The task is to find, among 11 crystals of space group Cm that contain oxygen, a crystal whose effective electron mass is 0.634 mₑ within 0.050 mₑ. The calculations use r2SCAN+D3(BJ) in the unnamed code. They are done one candidate at a time. The crystal structures were relaxed beforehand with r2SCAN. Earlier calculations give the minimum direct gap of each candidate. The table lists these values.

```
candidate   minimum direct gap (eV)
Mg2Zn3CdO6                     1.62
Mg3Al2SnO8                     3.71
Al2Cd3SnO8                     1.52
NbIn2SbO8                      2.79
Zn3Al2SnO8                     2.37
YScO3                          4.39
YAl2InO6                       3.45
ScInO3                         3.16
La3LuO6                        4.33
Al2GaInO6                      3.21
NbAl2SbO8                      3.97
```

The trend holds within crystals of space group Cm that contain oxygen. Earlier results link a larger minimum direct gap to a larger effective electron mass in most cases. So the minimum direct gap guides the choice.

1. The search begins with NbIn2SbO8, which gives 0.382 mₑ.
2. The result is too low. ScInO3 has a larger minimum direct gap, namely 3.16 eV. It comes out at 0.349 mₑ.
3. The result for ScInO3 moved away from the target, against the rule of thumb. So the minimum direct gap is not all that counts. The search continues. We are below the target. We pick a crystal with a larger minimum direct gap. That is YAl2InO6, with 3.45 eV, and it gives 0.349 mₑ.
4. We are below the target. We pick a crystal with a larger minimum direct gap. That is Mg3Al2SnO8, with 3.71 eV, and it gives 0.370 mₑ.
5. Too low. The next choice is NbAl2SbO8, whose minimum direct gap is larger, at 3.97 eV. Its result is 0.635 mₑ.

This is the crystal we were looking for. Its result matches the target, 0.634 mₑ.